# Finding the biaxial strain in the (0001) plane at which RbAu3Se2 (P-3m1) reaches a target volume per atom

The question for RbAu3Se2 (P-3m1) is this: at which biaxial strain in the (0001) plane does its volume per atom come to 28.521 Å³, within 0.020 Å³? Calculations with PBEsol in VASP will tell us. We should keep in mind that runs are possible only at 0, +1.2, +2.4 and +3.6 %.

At 0 %, the first calculation gives a value of 28.029 Å³. To correct a value that is too low, we use the fact that stretching a crystal usually gives it more volume. It points to +1.2 % as the next setting, for which we find 28.148 Å³.

The direction was right and the step too short, so we continue to +2.4 % and find 28.305 Å³. The straight line through the two most recent runs crosses the target at about +4.1 %. Taking the closest available setting, +3.6 %, we find 28.509 Å³. This meets the target of 28.521 Å³ within the tolerance, which brings the search to an end.